### Target strain normal to the plane for Al3Cu2 (P-3m1): search over biaxial strain in the (0001) plane

The search looks for the biaxial strain in the (0001) plane that brings the strain normal to the plane of Al3Cu2 (P-3m1) to −0.581 % within 0.080 %, using PBEsol calculations in GPAW 26.7.0. Each run must use one of the following settings: -2, -1, +1 and +2 %.

A first run at +2 % yields −0.787 %. So far the value is too low. Given that a crystal that is stretched in a plane usually gets thinner across it, −1 % is run next and produces 0.419 %. The target is bracketed by −1 % and +2 %. A run at +1 %, in between, gives −0.380 %. No setting meets the tolerance. +1 % and +2 % are neighbours whose results bracket −0.581 %, and the closer of the two is +1 % at −0.380 %. Linear interpolation places the target near +1.5 %.